We run the unnamed code with PBEsol on CoSn2 (I4/mcm) and change the share of Sn replaced by Pb until the mean nearest-neighbour distance lands on 2.7305 Å, within 0.0060 Å. The runs are limited to 0, 25, 50, 75 and 100 %, and nothing in between.

We begin with 75 %, which gives 2.7684 Å.
That is too high, and one run doesn't tell us which way to go, so we try 25 % next, which gives 2.7108 Å.
Fitting a straight line to the last two results, we land at roughly 42 %. The closest setting is 50 %, and there we get 2.7279 Å.
We are within the tolerance now, so we can stop. In total it takes three runs.